**Among crystals that contain cadmium, one crystal with the wanted band gap**

Calculations with HSE06 in VASP are made for one candidate after another, to find which of 14 crystals that contain cadmium has a band gap of 1.40 eV within 0.09 eV.

For all candidates the mean atomic mass is known in advance, as listed here.

```
candidate,mean atomic mass (u)
In4CdP4S (R3m),72.8
CdPb5S6 (C2/m),111.7
NaCdF3 (cubic perovskite),38.5
CdCu2SnSe2S2 (C2),72.5
CdCu2I4 (I-42m),106.7
AlCdAsS (R3m),61.6
Zn5CdO6 (R32),44.6
Zn4CdSe3S2 (R3m),67.5
CdSiP2 (I-42d),50.6
MnCdTe2 (P-4m2),105.6
InCdAsTe (R3m),107.4
CdHgC2N4 (R-3m),49.1
HgCdSe2 (P4/mmm),117.7
AlCd2AgTe4 (I-42m),108.8
```

Among crystals that contain cadmium, a higher mean atomic mass has in earlier results mostly gone with a smaller band gap. The search makes use of this.

1. First, InCdAsTe is calculated, giving 0.38 eV.
2. As the value is below the target, In4CdP4S is tried next, having a lower mean atomic mass (72.8 u). It yields 1.34 eV.

This lies within the tolerance of the target, and the crystal is the one looked for. The search ends after two runs.